For 13 films with (100) faces, the question is which one has an ionisation energy of 4.584 eV within 0.100 eV. Runs use PBE with CP2K 2026.2, one crystal at a time. The following values of band gap come from earlier calculations on the candidates.

| candidate | crystal structure | film | band gap (eV) |
|---|---|---|---|
| In2SeS(100) | Pmn2_1 | 8.2 Å | 1.31 |
| Si3Ge2(100) | C2/m | 5.7 Å, H-capped | 1.65 |
| Sr2ZrHfO6(100) | I4/m | 8.7 Å | 3.67 |
| GeO2(100) | rutile | 6.6 Å | 1.99 |
| SrAgSeF(100) | P4/nmm | 8.4 Å | 0.76 |
| YNbO4(100) | P2_1 | 15.6 Å | 2.74 |
| HgWTeO6(100) | P-42_1m | 8.0 Å | 2.21 |
| LaZnSbO(100) | P4/nmm | 8.5 Å | 0.59 |
| CuAgAs2Te2(100) | Pmn2_1 | 6.5 Å | 0.69 |
| Al3As2N(100) | I-4m2 | 3.8 Å | 1.05 |
| YSc4N5(100) | C2/m | 18.8 Å | 0.28 |
| AlB2N3(100) | Imm2 | 8.2 Å | 2.42 |
| ScGaO3(100) | C2/m | 12.7 Å | 3.39 |

In earlier results for films with (100) faces, those whose band gap is larger mostly have a higher ionisation energy. The selection follows this rule, restricted to films with (100) faces.

A first calculation for LaZnSbO(100) yields 2.913 eV. The result falls short of the target. Next is Si3Ge2(100), whose band gap is larger at 1.65 eV, and it gives 4.946 eV. Linear estimate: a band gap of about 1.46 eV. The nearest remaining candidate, In2SeS(100) (1.31 eV), gives 5.713 eV. With In2SeS(100), the result moved the wrong way despite its band gap. Other factors play a part, and the search goes on. The next candidate, CuAgAs2Te2(100), has a smaller band gap of 0.69 eV and gives 4.621 eV. The value lies within the tolerance, so this crystal is the answer to the search.